Selecting one of the crystals that contain ruthenium by its density of states near the Fermi level

The density of states near the Fermi level is to be calculated with MS2 in GPAW 26.7.0, one crystal at a time, until one of 12 crystals that contain ruthenium is found with a value of 0.254 states/eV per atom, within 0.030 states/eV per atom. All calculations start from structures that were relaxed earlier with PBE.

As a guide, the mean atomic mass of each candidate, already known, is listed in the following table.

| candidate | structure | mean atomic mass (u) |
|---|---|---|
| Al3RhRu2 | P-3m1 | 64.33 |
| Al2CuRu | P4/mmm | 54.64 |
| Ti2AlRu | P4/mmm | 55.95 |
| SrRuO3 | cubic perovskite | 47.34 |
| AlRu | CsCl type | 64.03 |
| Cu3Ru | Pmmm | 72.93 |
| NiIrRu2 | P3m1 | 113.26 |
| Al3CoRu2 | P-3m1 | 57.00 |
| NiRuGe2 | P4/mmm | 76.26 |
| KLaRu2O6 | P4/mmm | 47.61 |
| CuRu | P4/mmm | 82.31 |
| TaCoPtRu | P4mm | 134.01 |

Among crystals that contain ruthenium, a higher mean atomic mass has mostly gone together with a higher density of states near the Fermi level in earlier results. The search uses this as a guide.

The first run is for Al3RhRu2 and gives 0.447 states/eV per atom.

The value is too high, so the search turns to a lower mean atomic mass: KLaRu2O6, at 47.61 u, gives 0.504 states/eV per atom.

With KLaRu2O6 the value moved away from the target, contrary to the rule of thumb. The mean atomic mass evidently does not decide everything, and the search goes on. Because the last result exceeds the target, SrRuO3 is taken next for its lower mean atomic mass of 47.34 u. Its result is 0.236 states/eV per atom.

With this the search is complete. This crystal meets the target of 0.254 states/eV per atom within the tolerance.